For ZnHgSe2 (P3m1), the strain along [1-100] under uniaxial stress is to be found at which the mean nearest-neighbour distance comes to 2.5090 Å ± 0.0004 Å. Each setting is calculated with PBEsol in Quantum ESPRESSO. Within this protocol, a run can be made at each of -2.4, -1.2, 0, +1.2 and +2.4 %, and at no setting outside this list.

The first run, at −2.4 %, gives 2.5013 Å.

Because stretching a crystal usually moves its atoms apart, a result that is too low tells us which side to search next. The protocol takes −1.2 % and obtains 2.5050 Å.

The last two runs, joined by a straight line, point to roughly +0.1 %. The closest setting that can be used is 0 %, and it yields 2.5088 Å.

This value satisfies the tolerance, so the protocol stops at this point.